Finding the pressure that gives AlB7N8 (Fmm2) a chosen effective electron mass

For AlB7N8 (Fmm2), the task is to locate the pressure that gives an effective electron mass of 0.841 mₑ, with a tolerance of 0.010 mₑ. The runs are done with PBE+D3(BJ) in VASP. The calculations can only be run at the following settings: 0, 0.5, 1 and 2 GPa.

At 2 GPa, the starting point, the result is 0.812 mₑ. Since the first run, made at the end of the range, gave a value that was too low, every setting that could raise it lies on the same side. We take 0.5 GPa next and find 0.897 mₑ. The target thus lies between the results at 0.5 GPa and 2 GPa, so the next run is at 1 GPa, between the two. It gives 0.865 mₑ. The search therefore ends without a setting that reaches the target within the tolerance. The results for 1 GPa and 2 GPa, which sit next to each other in the range, bracket the target of 0.841 mₑ, but both lie outside the tolerance. The best we can report is 1 GPa, with 0.865 mₑ, and a linear interpolation places the target at roughly 1.45 GPa.